### Which of the crystals that contain molybdenum has the wanted maximum zone-centre phonon frequency without LO shift?

Which of 8 crystals that contain molybdenum has a maximum zone-centre phonon frequency without LO shift of 313 cm⁻¹, within 10 cm⁻¹? To answer this, we calculate the maximum zone-centre phonon frequency without LO shift with LDA in the unnamed plane-wave code, one candidate at a time.

Earlier calculations already give the volume per atom of each candidate, as listed in the table below.

| candidate | structure | volume per atom (Å³) |
|---|---|---|
| Nb2PtIrMo4 | Pm | 15.42 |
| WMo2 | P-3m1 | 15.18 |
| ZrMoSiN | R3m | 13.71 |
| MoPb2 | P6_222 | 21.02 |
| InMo3Te3 | P6_3/m | 23.82 |
| TiMoN2 | P4/mmm | 9.39 |
| MoN | P6_3/mmc | 9.65 |
| AlFe2Mo | Heusler | 11.77 |

Since earlier results for crystals that contain molybdenum show that a larger volume per atom mostly goes with a lower maximum zone-centre phonon frequency without LO shift, we can use the volume per atom to guide the choice.

We begin with AlFe2Mo. Its maximum zone-centre phonon frequency without LO shift comes out as 361 cm⁻¹. This is above the target. A larger volume per atom should help. ZrMoSiN has a volume per atom of 13.71 Å³, and its result is 580 cm⁻¹. The result for ZrMoSiN moved away from the target, against the rule of thumb. So the volume per atom is not all that counts. The search continues. As the value exceeded the target, the next candidate was MoPb2, whose volume per atom was larger at 21.02 Å³. The result was 163 cm⁻¹. Below the target: a smaller volume per atom is needed, and Nb2PtIrMo4, at 15.42 Å³, gives 308 cm⁻¹. This crystal therefore meets the target, and the search stops after four runs.